We look for the shear strain between [010] and [001] at which Ge3TeSeS (Cm) has a minimum direct gap of 0.595 eV. A result within 0.005 eV of this counts as a match. All runs use PBE in GPAW 26.7.0. We cannot choose any setting we like here. The only ones we can run are 0, +2.25, +4.5 and +6.75 %.

We begin at 0 %. This first run gives 0.606 eV.

With +4.5 %, the next run gives 0.494 eV. We chose this setting because the first run, made at one end of the range, gave a value that was too high, which leaves only the settings on one side.

Since the target is between what we found at 0 % and at +4.5 %, we next run at +2.25 %, which sits between these settings. The result is 0.594 eV.

Because this is within the tolerance, the search is finished after three runs.

Interpolation between the calculated points puts the exact value of 0.595 eV at about +2.06 %.